The question is which biaxial strain in the (010) plane gives ZnCdW2O8 (P2) a strain normal to the plane of 3.7 %, with a tolerance of 0.4 %. Runs with PBEsol in VASP settle it. The setting must come from the list -3, -1.5, +1.5 and +3 %, as these are the only values at which a run is possible.

The search opens with a run at -1.5 %. It yields 1.9 %. The value so far is too low. Since a crystal that is stretched in a plane usually gets thinner across it, the next run moves to -3 %, which gives 3.9 %.

With this value inside the tolerance, the search stops. It takes two runs in all. To reach exactly 3.7 %, interpolation between the runs suggests about -2.85 %.